# Finding the share of Cu replaced by Ni at which AlCu (C2/m) reaches a target lattice parameter a

Calculations with PBE in the unnamed code are used to determine the share of Cu replaced by Ni at which the lattice parameter a of AlCu (C2/m) equals 11.9998 Å, within a tolerance of 0.0200 Å. Each run must use one of the following settings: 0, 20, 60, 80 and 100 %.

The first run, at 0 %, gives 12.1014 Å. An initial value above the target, obtained at the limit of the range, left settings on only one side to try. Next was 60 %: 11.9208 Å.

According to a straight line through the last two points, the target lies at roughly 34 %. At 20 %, the nearest available setting, the value is 12.0117 Å. This agrees with the target of 11.9998 Å within the tolerance, which concludes the search after three runs.